Finding the strain along [001] under uniaxial stress at which NaH (rock salt) reaches a target uniaxial stress

Using PBEsol in VASP 6.6.1, we searched for the strain along [001] under uniaxial stress at which the uniaxial stress of NaH (rock salt) equalled -0.537 GPa within 0.100 GPa. Only -2.4, -1.2, +1.2 and +2.4 % were open to calculation, so the answer had to be chosen from among these values.

A first run was made at +1.2 %. It gave 0.488 GPa. The result so far was too high. Since more stretching needs more tensile stress, the next run used -2.4 %, which gave -1.138 GPa. According to a straight line through the two latest points, the target lay near -1.1 %. A run at -1.2 %, as close to this as possible, gave -0.539 GPa. This was within the tolerance of the target, and the search ended after three runs.